We seek the thickness of a film with (110) faces at which BP (zinc blende) has an ionisation energy of 5.742 eV, to within 0.010 eV, and we use PBE in CP2K 2026.2 to find it. We take the crystal structures from relaxations carried out beforehand with PBEsol. The setting must come from the list 6.4, 11.2, 16 and 20.8 Å, as these are the only values at which a run is possible.

The first run, at 16 Å, gives 5.466 eV. The result lies below the target. Since a single run does not show the direction, we try 20.8 Å next and obtain 5.454 eV.

Since the last change leads the wrong way, the next run goes to 11.2 Å on the other side. It yields 5.523 eV. The last step goes the right way but not far enough, so we move on to 6.4 Å. It gives 5.736 eV. The result is close enough to the target of 5.742 eV, so no further run is needed.